**Matching a wanted band gap within crystals that contain selenium**

Which of 11 crystals that contain selenium has a band gap of 1.74 eV, within 0.07 eV? The band gap is calculated for one candidate at a time with vdW-DF in SIESTA 5.4.2. Before these calculations, the structures had been relaxed with a different method, PBE. The following table gives the mean atomic mass of every candidate, which is known in advance.

| candidate | structure | mean atomic mass (u) |
|---|---|---|
| VMoSe4 | Cmmm | 77 |
| MgZn2CdSe2S2 | Cmm2 | 61 |
| TaFeSe4 | Cmmm | 92 |
| Y4MgZnSe8 | F-43m | 77 |
| PtMoSe4 | Cmmm | 101 |
| SnPb4SeS4 | I4mm | 115 |
| MnSe | R-3m | 67 |
| Ge2SnTe2Se | P3m1 | 100 |
| TaVSe4 | Cmmm | 91 |
| NbMoSe4 | Cmmm | 84 |
| MgZn2CdSe2S2 | P-42m | 61 |

Earlier results for crystals that contain selenium show that those with a higher mean atomic mass mostly have a smaller band gap. The next candidate is chosen with this in mind. The first candidate is TaVSe4, with a calculated band gap of 0.00 eV. The last result falls short of the target, so MgZn2CdSe2S2 (Cmm2) is calculated next, with a lower mean atomic mass of 61 u. It gives 1.69 eV. With this result inside the tolerance, the crystal is identified, and the workflow stops after two runs.